Among 11 crystals with the cubic Laves structure, one with a Young's modulus of 233.8 GPa (tolerance 7.0 GPa) is sought. The Young's modulus is calculated candidate by candidate using MACE-MPA-0 in MACE 0.3.16.

Previously calculated values of the volume per atom are as follows for each candidate.

```json
[
  {"candidate": "ThNi2", "volume per atom (Å³)": 16.57},
  {"candidate": "ThRu2", "volume per atom (Å³)": 18.90},
  {"candidate": "SrAl2", "volume per atom (Å³)": 23.59},
  {"candidate": "CsHg2", "volume per atom (Å³)": 38.83},
  {"candidate": "Co2Mo", "volume per atom (Å³)": 12.03},
  {"candidate": "ZrCo2", "volume per atom (Å³)": 13.89},
  {"candidate": "Mg2Hf", "volume per atom (Å³)": 21.48},
  {"candidate": "ThPt2", "volume per atom (Å³)": 19.99},
  {"candidate": "TiNi2", "volume per atom (Å³)": 12.67},
  {"candidate": "ThIr2", "volume per atom (Å³)": 19.09},
  {"candidate": "CsP2", "volume per atom (Å³)": 24.23}
]
```

Candidates are picked using a trend seen in earlier results for crystals with the cubic Laves structure, where a larger volume per atom mostly goes with a lower Young's modulus. First, CsP2 is calculated: 63.6 GPa. The value is below the target. The next candidate has a smaller volume per atom: Co2Mo, at 12.03 Å³, which gives 237.8 GPa. This is the crystal being sought, so the search ends here.